At which pressure does ZnCu2GeSe4 (I-42m) have a lattice parameter a of 5.504 Å, within 0.008 Å? To be answered by PBE calculations in VASP. Runs are available only at 0, 2, 4 and 6 GPa.

Start at 2 GPa. Result: 5.600 Å. The result is too high, and pressure usually shortens the lattice parameters. That points to 4 GPa, which was run next and gives 5.549 Å. A line through the last two results gives about 5.8 GPa. Nearest setting is 6 GPa, result 5.504 Å. 6 GPa gives 5.504 Å, which meets the target of 5.504 Å. Three runs in total.

Table of runs, in the sequence in which they were carried out:

```
pressure (GPa)  a (Å)
2               5.600
4               5.549
6               5.504
```